# Selecting a crystal from the crystals of space group Cm by its effective electron mass

Calculations with VASP at the r2SCAN level were carried out candidate by candidate to find which of 12 crystals of space group Cm has an effective electron mass of 1.11 mₑ within 0.03 mₑ. The crystal structures used in these calculations had previously been relaxed at the PBEsol level.

Earlier calculations provide the band gap for every candidate, as summarized below.

| candidate | band gap (eV) |
|---|---|
| Sc3Al2GaN6 | 3.0 |
| Mg2GeSnO6 | 0.9 |
| Si3Ge3SnC | 0.4 |
| ScAl2InN4 | 2.6 |
| W3GeSn2O15 | 2.4 |
| Y4Sc2GaInN8 | 1.2 |
| Si3PbC4 | 1.8 |
| Si3SnC4 | 2.3 |
| Al3Ga2Sb2As3 | 1.2 |
| Si3GeC4 | 2.7 |
| Si6GeSn5 | 0.4 |
| YScGaN3 | 2.2 |

The choice among the candidates is guided by earlier results for crystals of space group Cm, in which a larger band gap mostly came with a larger effective electron mass.

Calculated first, Si3Ge3SnC has an effective electron mass of 0.25 mₑ.

Being too low, this led us to a candidate with a larger band gap, namely YScGaN3 (2.2 eV), for which the calculation gives 0.33 mₑ.

The value lies below the target, and the next candidate, Sc3Al2GaN6, has a larger band gap of 3.0 eV. It yields 1.09 mₑ.

This matches the target of 1.11 mₑ within the tolerance, so this crystal is the one in question.